# Mg2Zn3O5 (Imm2) and the biaxial strain in the (001) plane needed for a target mean nearest-neighbour distance

To find where the mean nearest-neighbour distance of Mg2Zn3O5 (Imm2) comes to 1.9517 Å, within 0.0010 Å, we vary the biaxial strain in the (001) plane and calculate each setting with r2SCAN in VASP. Each candidate setting must come from this list: -4.5, -3, -1.5 and 0 %.

A first calculation at -4.5 % yields 1.9489 Å. The value so far is too low. Since stretching a crystal usually moves its atoms apart, the next run moves to -1.5 %, which gives 1.9610 Å. With -4.5 % and -1.5 % on either side of the target, we choose -3 % between them and obtain 1.9551 Å. The search ends without a match. Settings -4.5 % and -3 % sit next to each other and their results enclose the target of 1.9517 Å, but each falls outside the tolerance. The best available is -4.5 %, giving 1.9489 Å. Interpolating linearly between the two puts the target at roughly -3.8 %.

Every run mentioned so far appears in the table below, listed in the order it took place.

\begin{tabular}{lr}
\hline
strain (\%) & mean nearest-neighbour distance (Å) \\
\hline
-4.5 & 1.9489 \\
-1.5 & 1.9610 \\
-3 & 1.9551 \\
\hline
\end{tabular}